Calculations with PBE in Quantum ESPRESSO 7.5 are used to find which of 12 crystals that contain lutetium has a formation energy of −2.6771 eV/atom to within 0.0600 eV/atom, treating one candidate at a time. Earlier calculations provide the volume per atom for every candidate. These values are given in the following table.

```
candidate           volume per atom (Å³)
LuScS3 (R-3c)                       23.6
LaLuGa2O6 (P4/mmm)                  11.5
LaLuSe3 (P2_1/m)                    29.9
NaLuBiI (P4/mmm)                    31.4
LuAl2GaO6 (R3)                      10.1
Lu4ZrSe4O4 (C2/m)                   18.8
Lu2GaInO6 (P-6m2)                   13.0
LuScAl2O6 (Fm-3m)                    9.8
LuScO3 (I4/mcm)                     13.1
LuYAl2O6 (P-3m1)                    11.6
LuN (P6_3/mmc)                      15.5
LaLuO3 (P3m1)                       14.6
```

Earlier results for crystals that contain lutetium show that those with a larger volume per atom mostly have a higher formation energy. This guides the choice of candidates.

1. The search starts with NaLuBiI, for which the calculation gives −0.8783 eV/atom.
2. Since the value exceeds the target, the next candidate should have a smaller volume per atom. The calculation for Lu2GaInO6, whose volume per atom is 13.0 Å³, gives −2.6433 eV/atom.

This lies within the tolerance, and the crystal is accordingly the one being looked for.